The goal is a substitution energy of 0.89 eV, within 0.10 eV, among 9 copper-doped crystals. Each candidate is calculated in turn, using PET-OMat-S in UPET. Known values of the distance to the site's neighbours, taken from earlier calculations, are given for all candidates in the table.

\begin{tabular}{lrrr}
\hline
candidate & crystal structure & defect & mean distance to neighbours (Å) \\
\hline
Zn2SiO4 & I-42d & Cu-doped, cell of 28 atoms & 1.983 \\
NbN & NiAs type & Cu-doped, cell of 36 atoms & 2.309 \\
Au & fcc & Cu-doped, cell of 27 atoms & 2.885 \\
Al7Co & P2/m & Cu-doped, cell of 32 atoms & 2.796 \\
ThNi & Pnma & Cu-doped, cell of 32 atoms & 2.926 \\
Zr2HfTiO8 & Pm & Cu-doped, cell of 48 atoms & 2.176 \\
RuSi & P2\_13 & Cu-doped, cell of 64 atoms & 2.690 \\
NiMoP & P-62m & Cu-doped, cell of 27 atoms & 2.598 \\
ZnAl4Ni & I422 & Cu-doped, cell of 24 atoms & 2.617 \\
\hline
\end{tabular}

For copper-doped crystals, earlier results mostly pair a larger distance to the site's neighbours with a lower substitution energy. Candidates are picked with this in mind.

First up is Cu-doped ThNi: 0.59 eV.

Too low. Moving to a smaller distance to the site's neighbours, we try Cu-doped Au (2.885 Å) and get -0.10 eV.

Against expectation, Cu-doped Au took the value away from the target. Clearly more than distance to the site's neighbours matters here, and the search goes on. Since the result falls short, the next pick has a smaller distance to the site's neighbours: Cu-doped Al7Co at 2.796 Å, yielding -0.20 eV.

With Cu-doped Al7Co, the value moved away from the target despite the rule of thumb. Since distance to the site's neighbours does not settle it alone, the search continues. Since the result falls short, the next pick has a smaller distance to the site's neighbours: Cu-doped RuSi at 2.690 Å, yielding 0.86 eV.

This crystal is the one sought, so the search ends after four runs.